Which of 9 films that contain iron has a surface energy of 3.335 J/m², within 0.050 J/m²? The surface energy is calculated with PBEsol in VASP, one candidate at a time. The following table shows the mean nearest-neighbour distance of each candidate. These values come from earlier calculations.

| candidate | crystal structure | film | mean nearest-neighbour distance (Å) |
|---|---|---|---|
| FeMoSi2(001) | P2_1 | 14.0 Å | 2.3459 |
| FePt3(111) | Cu3Au type | 6.7 Å | 2.6794 |
| Fe2C(001) | Pnnm | 7.0 Å | 1.8693 |
| AlFe3(110) | Fm-3m | 6.0 Å | 2.4214 |
| LiFe6Ge4(0001) | R-3m | 6.4 Å | 2.4615 |
| FeCoB2(010) | Pmc2_1 | 3.9 Å | 1.8575 |
| Fe3Co2(001) | I4/mmm | 14.1 Å | 2.4016 |
| MgFeCuMo(110) | P4mm | 7.5 Å | 2.5081 |
| Fe2CoPt(001) | Cmcm | 8.1 Å | 2.4379 |

Among films that contain iron, a larger mean nearest-neighbour distance usually goes with a lower surface energy. The search uses this as a guide.

The first calculation is for AlFe3(110). It yields 2.501 J/m². This is below the target. A candidate with a smaller mean nearest-neighbour distance should help, and Fe2C(001) has one, at 1.8693 Å. Its result is 2.974 J/m². That is too low, so the next candidate should have a smaller mean nearest-neighbour distance. The choice is FeCoB2(010), whose mean nearest-neighbour distance is 1.8575 Å. It gives 3.344 J/m². The result falls within the tolerance. This is the crystal the search set out to find.